The biaxial strain in the (0001) plane at which Al2O3 (R-3) reaches a chosen maximum zone-centre phonon frequency without LO shift

For Al2O3 (R-3), the aim was to find the biaxial strain in the (0001) plane at which the maximum zone-centre phonon frequency without LO shift reaches 782.2 cm⁻¹, to within 4.0 cm⁻¹. The calculations were made with PBE in VASP 6.6.1. The calculations can only be carried out at -4.5, -3, -1.5 and 0 %, so the answer is limited to these settings.

The first run, at 0 %, gave 712.7 cm⁻¹. −1.5 % was tried next, because the first run, made at the end of the range of settings, gave a value that was too low and left candidates on one side only. It gave 735.7 cm⁻¹. A linear estimate from the last two runs places the target at about −4.5 %. I ran the nearest available setting, −4.5 %, and obtained 784.4 cm⁻¹. As this is within the tolerance, no further runs were needed. The search took three runs in total.

For completeness, the table below gives every run, in the order in which it was carried out.

```
strain (%)  max. phonon at Γ, no LO shift (cm⁻¹)
0                                          712.7
−1.5                                       735.7
−4.5                                       784.4
```